**Finding a target change in volume per atom within lead-doped crystals**

Goal: a change in volume per atom of 3.96 %, with a tolerance of 0.10 %. Candidates: 12 lead-doped crystals. Method: PBEsol in the unnamed plane-wave code, one crystal per run.

Known from earlier calculations, the distance to the site's neighbours values of the candidates are as follows.

```
candidate,crystal structure,defect,mean distance to neighbours (Å)
MgO,rock salt,"Pb-doped, cell of 54 atoms",2.342
HfTi2CN2,Imm2,"Pb-doped, cell of 30 atoms",2.340
Al3Fe5,Im-3m,"Pb-doped, cell of 32 atoms",2.529
HgS,zinc blende,"Pb-doped, cell of 32 atoms",2.786
Sc4C3,I-43d,"Pb-doped, cell of 28 atoms",2.337
Sc2AlInO6,R3,"Pb-doped, cell of 40 atoms",2.290
Zr3HfCN3,Amm2,"Pb-doped, cell of 32 atoms",2.460
Ga2InAs3,Cm,"Pb-doped, +0.8% biaxial strain in the (10-10) plane, cell of 24 atoms",2.723
Ag6Au7,R-3m,"Pb-doped, cell of 52 atoms",3.259
W2MoSi5Ge,Cm,"Pb-doped, cell of 36 atoms",2.740
GaAlP2,P3m1,"Pb-doped, cell of 36 atoms",2.663
Ga4GeO8,C2/m,"Pb-doped, cell of 26 atoms",2.251
```

In earlier results on lead-doped crystals, distances to the site's neighbours and changes in volume per atom mostly move in opposite directions: a larger distance to the site's neighbours, a smaller change in volume per atom. That guides the choice.

1. Starting with Pb-doped Sc2AlInO6 gives 4.25 %.
2. To bring the value down, the next candidate has a larger distance to the site's neighbours: Pb-doped MgO (2.342 Å). It returns 3.98 %.

This is the crystal that was looked for.